Among 14 films that contain zinc, we look for an ionisation energy of 7.26 eV. Anything within 0.08 eV will do. The ionisation energy comes from PBE0@PBE calculations in GPAW 26.7.0, done for one candidate after another. Before these calculations, each structure was relaxed with PBEsol. Before we start, here is the band gap of each candidate, taken from earlier calculations.

```
candidate,crystal structure,film,band gap (eV)
ZnSnP2(110),I-42d,4.0 Å,2.5
ZnCdTe2(11-20),R3m,8.9 Å,3.1
Zn2Cd2TeSe3(010),Cm,4.2 Å,4.0
Mg2ZnGeO4(110),–,"8 Å, Ge at the surface",3.7
MgZn2O3(010),Imm2,19.4 Å,4.0
Zn3Hg2TeS4(11-20),–,"8 Å, Te at the surface",3.1
ZnHgSeS(11-20),R3m,4.1 Å,3.4
Zn2SeS(11-20),R3m,5.8 Å,3.9
ZnGeN2(100),Pna2_1,13.6 Å,3.1
Zn3Hg2SeS4(11-20),–,"8 Å, Se at the surface",3.1
ZnO(001),rock salt,12.8 Å,3.3
BaZnF4(110),Cmc2_1,8.0 Å,7.7
ZnS(110),zinc blende,7.6 Å,4.4
MgZn2CdTe4(010),Cm,8.8 Å,3.3
```

In earlier results for films that contain zinc, band gap and ionisation energy mostly rise together. So we pick candidates by their band gap.

We begin with MgZn2CdTe4(010). Its calculated ionisation energy is 6.23 eV. With the result below the target, the search moved to ZnS(110), whose band gap is larger at 4.4 eV, and obtained 7.28 eV. This crystal meets the target, 7.26 eV, and we stop after two runs.